# A search over crystals of three elements for a target band gap

The search runs over 11 crystals of three elements. The target band gap is 0.86 eV, within 0.03 eV. One candidate at a time gets a PBE+D3 calculation in GPAW 26.7.0. The geometries were fixed in advance. They had been relaxed with PBE. We do know the mean atomic mass of every candidate. The table lists it:

| candidate | structure | mean atomic mass (u) |
|---|---|---|
| Al5AgSe8 | F-43m | 62 |
| Ga2InN3 | P6_3mc | 49 |
| ZnCdTe2 | P3m1 | 108 |
| AlGaSe3 | C2/m | 67 |
| Au2PbS3 | Cc | 116 |
| AlIn6Sb7 | Cm | 112 |
| Ga2BiP | R3m | 95 |
| Ga2SbP | P3m1 | 73 |
| LiAg3Cl4 | P-43m | 59 |
| Ga3InN4 | Pm | 48 |
| Mg2AsI | R3m | 63 |

For crystals of three elements, a higher mean atomic mass mostly goes with a smaller band gap. That is what earlier results show. So it guides which candidate we pick.

1. Take AlGaSe3 first. It gives 0.15 eV.
2. Too low. We move to Ga2InN3, whose mean atomic mass is lower at 49 u. That gives 0.48 eV.
3. That is too low. So we want a crystal whose mean atomic mass is lower. We take Ga3InN4, with a mean atomic mass of 48 u. It gives 0.87 eV.

That is close enough to the target. This crystal is the one, and it took three runs to find.